The task is to find, among 11 crystals of four elements, one whose bulk modulus is 118.35 GPa to within 5.00 GPa. Each candidate is calculated in turn with PET-OMat-S in UPET 0.3.1.

From earlier calculations we already know the mean nearest-neighbour distance of every candidate. These values are collected in the following table.

| candidate | structure | mean nearest-neighbour distance (Å) |
|---|---|---|
| TiNiSiGe | Pmn2_1 | 2.45 |
| MgZn3CdS5 | R3m | 2.39 |
| Al4NiPdO8 | F-43m | 1.96 |
| CuAg4PdSn2 | Pm | 2.86 |
| Al2In3SbAs4 | Cm | 2.58 |
| MnZn3Te3Se | Amm2 | 2.59 |
| AlInFe4B4 | Cmmm | 2.03 |
| Sr2GaSbO6 | Fm-3m | 2.16 |
| Be3Cd2TeS4 | R3m | 2.25 |
| Mg2Si2As3P | C2 | 2.39 |
| Ni7PtSi3Ge | Pm | 2.32 |

The search is guided by a trend seen in earlier results for crystals of four elements, where a larger mean nearest-neighbour distance mostly goes with a lower bulk modulus. Our first calculation is for Be3Cd2TeS4, with a result of 59.49 GPa. Since we are below the target, we move to a smaller mean nearest-neighbour distance. The candidate is Al4NiPdO8 (1.96 Å), and it gives 179.74 GPa. A linear estimate from the last two results points to a mean nearest-neighbour distance near 2.11 Å. The closest remaining candidate is Sr2GaSbO6 (2.16 Å), which gives 146.41 GPa. After three runs, the search ends without a match. The results so far, together with the rule that guided the search, place the wanted crystal at a mean nearest-neighbour distance between 2.16 Å and 2.25 Å, but none of the untried candidates falls in that range. The closest result was that of Sr2GaSbO6, at 146.41 GPa.